Identification of a crystal of prescribed band gap among crystals of three elements

For 9 crystals of three elements, the band gap is computed one by one with WC using Elk 10.4.9, until a value of 1.68 eV within 0.10 eV is found. The crystal structures were relaxed beforehand with PBEsol.

Each candidate is listed with its mean atomic mass, which is known beforehand.

| candidate | mean atomic mass (u) |
|---|---|
| ZrTiN2 (R-3m) | 41.78 |
| MgIn2Pb (P6_3/mmc) | 115.29 |
| LiAlO2 (R-3m) | 16.48 |
| HfSiC2 (P6_3mc) | 57.65 |
| K2AgCl3 (P-3m1) | 48.74 |
| Sc3RhRu2 (P-3m1) | 73.32 |
| Zn2TeS (P6_3mc) | 72.60 |
| Ba2AsCl (R-3m) | 96.26 |
| MgZnO2 (P3m1) | 30.42 |

Earlier results for crystals of three elements show that a higher mean atomic mass mostly goes with a smaller band gap. This is used to guide the choice of candidates.

The first crystal calculated is Sc3RhRu2, with a band gap of 0.00 eV. The value falls short of the target. Next, ZrTiN2 is chosen for its lower mean atomic mass (41.78 u), and 0.00 eV is obtained. As the value lies below the target, LiAlO2 is selected, having a lower mean atomic mass of 16.48 u. It gives 6.37 eV. By a straight line through the last two points, the target lies near a mean atomic mass of 35.11 u. MgZnO2, with 30.42 u, comes closest and gives 1.71 eV. The search is ended here, since this crystal is the one sought. It was found after four runs.